**Screening crystals that contain iridium by formation energy**

I look for a formation energy of -0.61 eV/atom, within 0.06 eV/atom, among 16 crystals that contain iridium. Each candidate is calculated separately with LDA in SIESTA.

Earlier calculations give the mean nearest-neighbour distance of each candidate:

| candidate | mean nearest-neighbour distance (Å) |
|---|---|
| Y3AgIr2 (P-3m1) | 2.9221 |
| Ti3Cu5IrW (Amm2) | 2.5372 |
| Pt2Ir2SiGe3 (Pm) | 2.4431 |
| CoIrSi2 (P2_1) | 2.3425 |
| PtIr (R-3m) | 2.7076 |
| TiIrSi2 (Pmc2_1) | 2.3793 |
| TaIrO4 (P2_1/c) | 1.9994 |
| Ir5Re3 (Pmm2) | 2.6716 |
| ZrHfIrP (Pm) | 2.5665 |
| NiPt2IrSi4 (Pm) | 2.3562 |
| TaCuIr2 (P4/mmm) | 2.6562 |
| NiPd2IrSi4 (Pm) | 2.3558 |
| IrW (P4/mmm) | 2.7364 |
| Ir3RuSe8 (R-3) | 2.4642 |
| Ir4SiGe3 (Pm) | 2.4490 |
| Ir2RuWO8 (Cmm2) | 1.9414 |

For crystals that contain iridium, I know from earlier results that the formation energy is mostly higher when the mean nearest-neighbour distance is larger. I pick candidates accordingly.

1. Ti3Cu5IrW comes first. It gives -0.08 eV/atom.
2. That is above the target. Next is CoIrSi2, with a smaller mean nearest-neighbour distance of 2.3425 Å. Result: -0.69 eV/atom.
3. The last two results, joined by a straight line, point to a mean nearest-neighbour distance of about 2.3680 Å. I pick TiIrSi2, at 2.3793 Å, and get -0.62 eV/atom.

So this is the one, and I stop here.